We are given 12 crystals of space group Cm that contain germanium and need one with a band gap of 0.840 eV, to within 0.050 eV. Candidates are calculated one by one using HSE06 in VASP. These values were computed on structures relaxed beforehand with PBEsol.

We start from the mean atomic mass, which is known for all candidates:

```
candidate      mean atomic mass (u)
Ge2Bi2Te5                    133.47
Ge2BiSb3Te8                  124.31
Si7Ge                         33.65
Ge3Sn2TeSe2S2                 80.50
Si10GeSn                      39.35
SiGe11                        68.92
PtGe4Te3Se2                  102.63
Au2GeSe3                     117.25
Ge3Sn2Te2Se2S                 90.05
Li4La4SiGe5                   69.62
Sc2SiGeO7                     27.51
Li4La4Si5Ge                   56.89
```

Among crystals of space group Cm that contain germanium, earlier results show that the band gap is mostly smaller where the mean atomic mass is higher. This rule guides the search. The first candidate is Au2GeSe3, whose band gap comes out as 0.000 eV. Too low, then. Next is PtGe4Te3Se2, whose mean atomic mass of 102.63 u is lower, and it yields 0.000 eV. As the value falls short of the target, the next candidate should have a lower mean atomic mass. This is Ge3Sn2Te2Se2S, at 90.05 u, which gives 0.634 eV. The last two results, joined by a straight line, point to a mean atomic mass of about 85.96 u. Nearest among those left is Ge3Sn2TeSe2S2 (80.50 u), which yields 0.602 eV. The value for Ge3Sn2TeSe2S2 went the wrong way, which shows that mean atomic mass alone does not decide the outcome. We go on. To bring the value up, the next candidate has a lower mean atomic mass: SiGe11 (68.92 u). It returns 0.806 eV. Here we have found the crystal in question, and no further run is needed.